Which of 12 crystals of space group P4mm has a density of 4.591 g/cm³, within 0.060 g/cm³? We calculate the density for one candidate at a time with MACE-MPA-0+D3(BJ) in MACE 0.3.16.

The mean atomic mass of every candidate is already known and is listed below.

| candidate | mean atomic mass (u) |
|---|---|
| Ag2ICl | 94.52 |
| CaTi3Pb2O9 | 49.47 |
| In2IBrO2 | 78.07 |
| NaZr2BiO6 | 51.04 |
| CaSnO3 | 41.36 |
| YScAl2N4 | 30.48 |
| NaHf2BiO6 | 68.49 |
| LuScBr2O2 | 68.62 |
| Sb2IBrO2 | 80.39 |
| Zn3Sn5O8 | 57.36 |
| MgPbO2 | 65.88 |
| Ca2TaGaN4 | 48.36 |

Among crystals of space group P4mm, a higher mean atomic mass has mostly gone with a higher density in earlier results. The search uses this to choose candidates.

First we calculate Ag2ICl: the density is 6.299 g/cm³.

Since the value is above the target, the next choice is Zn3Sn5O8, whose mean atomic mass is lower at 57.36 u. The result is 5.679 g/cm³.

We need a lower value and therefore a lower mean atomic mass. The next candidate, YScAl2N4 (30.48 u), yields 4.605 g/cm³.

With this result the target of 4.591 g/cm³ is met, and the search among the crystals is complete.